**Finding the share of Ag replaced by Pd at which Ag (fcc) has the desired mean nearest-neighbour distance**

Calculations with EAM, run in LAMMPS, are used to find the share of Ag replaced by Pd that gives Ag (fcc) a mean nearest-neighbour distance of 2.85 Å within 0.01 Å. The runs are restricted to the settings 0, 25, 50, 75 and 100 %. Intermediate values cannot be computed.

The initial run at 100 % gives a value of 2.75 Å. Since the first run was made at an extreme setting and returned a value that was too low, the search can continue in one direction only. The next run used 50 % and gave 2.79 Å. The direction was correct but the distance insufficient, so 25 % is tried next. It yields 2.85 Å. This agrees with the target of 2.85 Å within the tolerance. The search stops.